## Target volume per atom of Si7Sn (P3m1) and the corresponding biaxial strain in the (0001) plane

Calculations with PBEsol in GPAW were used to find the biaxial strain in the (0001) plane at which Si7Sn (P3m1) attains a volume per atom of 22.0 Å³, within 0.1 Å³. Results can be obtained at -1, 0, +1 and +2 %, and at no other settings.

The search was begun at 0 %, where 21.6 Å³ was obtained.

The result up to this point was too low. This, together with the fact that stretching a crystal usually gives it more volume, led to +1 % being calculated next, and 22.0 Å³ was obtained.

The target of 22.0 Å³ was thus met within the tolerance, and no further runs were made.